At which biaxial strain in the (001) plane does the minimum direct gap of Zr3HfO8 (P-4m2) reach 4.087 eV, within 0.010 eV? To answer this I ran calculations with PBE in VASP. The calculations can only be carried out at -1.5, -0.75, 0, +0.75 and +1.5 %, so the answer is limited to these settings.

I began at 0 %, which gave 4.118 eV. Since the value was too high and the direction was not yet known, I made a second run at -1.5 %, obtaining 4.228 eV.

A linear estimate based on the last two runs gives about +0.42 %, so I took the nearest available setting, +0.75 %. It gave 4.064 eV. Neither 0 % nor +0.75 % gives a result within the tolerance, although these two settings are neighbours and their results lie on either side of 4.087 eV. Of the two, +0.75 % comes closest with 4.064 eV. Interpolating linearly between them would put 4.087 eV at about +0.43 %.